# Finding the share of Ba replaced by Sr at which BaLiP (P6_3/mmc) reaches a target transverse speed of sound

Target: a transverse speed of sound of 2.798 km/s ± 0.030 km/s for BaLiP (P6_3/mmc). Runs with PBEsol in VASP vary the share of Ba replaced by Sr until the target is met. Runs are possible only at 0, 25, 50, 75 and 100 %.

At 50 %, the first result is 3.070 km/s. The value lies above the target, and a single point gives no direction. We therefore try 75 % and get 3.254 km/s. The value moved away from the target. We turn around and try 25 %, which gives 2.929 km/s. The last two runs, joined by a straight line, point to about 5 %. The next run, at 0 %, the nearest available setting, gives 2.811 km/s. This meets the target of 2.798 km/s within the tolerance, and the search stops.

This table collects the runs described above and keeps their original order.

| share replaced (%) | transverse speed of sound (km/s) |
|---|---|
| 50 | 3.070 |
| 75 | 3.254 |
| 25 | 2.929 |
| 0 | 2.811 |